Which of 9 crystals that contain aluminium has a minimum direct gap of 2.6 eV, within 0.1 eV? We calculate the minimum direct gap one candidate at a time with revPBE in FLEUR. All crystal structures had been relaxed with PBEsol before these calculations. Each candidate's mean atomic mass is given here:

\begin{tabular}{lrr}
\hline
candidate & structure & mean atomic mass (u) \\
\hline
Al2SbP & P-4m2 & 51.7 \\
AlN & P6\_3/mmc & 20.5 \\
Sc3Al2N5 & C2/m & 25.9 \\
AlSb & wurtzite & 74.4 \\
AlBN2 & R-3m & 16.5 \\
Al2O3 & R-3c & 20.4 \\
AlCuO2 & R-3m & 30.6 \\
InAlN2 & R-3m & 42.5 \\
Al2Ga3InP6 & P-4m2 & 47.0 \\
\hline
\end{tabular}

Among crystals that contain aluminium, mean atomic mass and minimum direct gap mostly move in opposite directions: a higher mean atomic mass tends to mean a smaller minimum direct gap. This guides our choice.

We calculate AlSb first and get 1.1 eV.

Below target. Al2SbP has a lower mean atomic mass, 51.7 u, and gives 0.7 eV.

This breaks the rule of thumb: Al2SbP lands further from the target. The mean atomic mass is only a rough guide. The search goes on. Since the result is too low, the next candidate has a lower mean atomic mass: AlCuO2, at 30.6 u, giving 2.6 eV.

That matches 2.6 eV. The search ends after three runs.